This section follows a search for the biaxial strain in the (001) plane that brings the volume per atom of ZnCdHgTe3 (Imm2) to 32.485 Å³, with a tolerance of 0.080 Å³, based on PBEsol runs in SIESTA. Runs are available at -3, -1.5, 0, +1.5 and +3 % and at no other settings, which means the setting in question can only be one of these.

The search begins at 0 %, where the result is 33.024 Å³. It is known that stretching a crystal usually gives it more volume. With the current value too high, this pointed the search toward -1.5 %, and the run there gave 32.683 Å³. Drawing a straight line through the two most recent points puts the target at roughly -2.4 %, and the run at -3 %, the nearest available setting, yields 32.303 Å³. No available setting met the tolerance. The target 32.485 Å³ lies between the results for -3 % and -1.5 %, which are neighbours among the settings, but neither came close enough. The nearer of the two is -3 %, at 32.303 Å³, and a straight line between the two results reaches the target at about -2.3 %.

For reference, the runs discussed so far are listed below in chronological order.

| strain (%) | volume per atom (Å³) |
|---|---|
| 0 | 33.024 |
| -1.5 | 32.683 |
| -3 | 32.303 |